In search of the right strain along [010] under uniaxial stress: the volume per atom of H2SeO4 (P2_12_12_1)

At which strain along [010] under uniaxial stress does the volume per atom of H2SeO4 (P2_12_12_1) reach 11.31 Å³, within 0.01 Å³? Calculations with rev-vdW-DF2 in VASP 6.6.1 are used to answer this question. Within this study, a crystal can be computed at -0.5, 0, +0.5 and +1 % only.

Starting at 0 % gives a value of 11.29 Å³. It is well established that stretching a crystal usually gives it more volume. As the current result was too low, the setting +1 % was the sensible next choice, and it returned 11.36 Å³. On a linear estimate from the last two runs, the target lies near +0.29 %. The nearest setting on offer is +0.5 %, with a result of 11.32 Å³. The result falls within the tolerance, which concludes the search.